**Finding the biaxial strain in the (001) plane that gives AuO2 (Fmmm) a target mean nearest-neighbour distance**

We run VASP with r2SCAN+rVV10 at several values of the biaxial strain in the (001) plane until the mean nearest-neighbour distance of AuO2 (Fmmm) lies within 0.001 Å of 1.966 Å. Runs are possible only at -3, -1.5, 0, +1.5 and +3 %, and the search therefore stays within this set.

The first run, at 0 %, gives 1.958 Å.

The current value is too low. Since stretching a crystal usually moves its atoms apart, the search moves to +1.5 %, which gives 1.966 Å.

The value falls within the tolerance. We stop the search.